# Search among crystals that contain titanium for a target density of states near the Fermi level

Of 11 crystals that contain titanium, one was sought with a density of states near the Fermi level of 0.39 states/eV per atom, within 0.04 states/eV per atom. The density of states near the Fermi level was calculated candidate by candidate, using WC in Elk 10.4.9. Before these runs, the structures had been relaxed using PBEsol. The table gives the known mean atomic mass of every candidate.

| candidate | structure | mean atomic mass (u) |
|---|---|---|
| TiMoN2 | P4/mmm | 43 |
| TiGa | P4/mmm | 59 |
| TiPt | CsCl type | 121 |
| TiTa | WC type | 114 |
| TiWN2 | P4/mmm | 65 |
| TiTaCu2 | Pmmm | 89 |
| TiMoC2 | P4/mmm | 42 |
| ZrTiN2 | P4/mmm | 42 |
| ZrTiNiSi3 | Amm2 | 47 |
| HfTiC2 | P4/mmm | 63 |
| TiNbSi2 | R-3m | 49 |

The next candidate was chosen using earlier results for crystals that contain titanium, in which a higher mean atomic mass mostly came with a higher density of states near the Fermi level.

A first calculation on TiMoN2 gave a density of states near the Fermi level of 0.57 states/eV per atom. The last result was above the target. Next was TiMoC2, chosen for its lower mean atomic mass of 42 u, and it gave 0.41 states/eV per atom. That matched the target of 0.39 states/eV per atom within the tolerance, and the search among crystals stopped here.